To establish the pressure that gives TiSnN2 (R-3m) a lattice parameter a of 3.0560 Å, within 0.0040 Å, a series of LDA calculations is run in SIESTA. Calculations are available only at 0, 5, 10 and 15 GPa.

A first calculation at 0 GPa yields 3.0816 Å.
Pressure usually shortens the lattice parameters, as is known. As the value so far is too high, the search continues with 5 GPa, which produces 3.0539 Å.
The result meets the target of 3.0560 Å within the tolerance, so the search stops after two runs.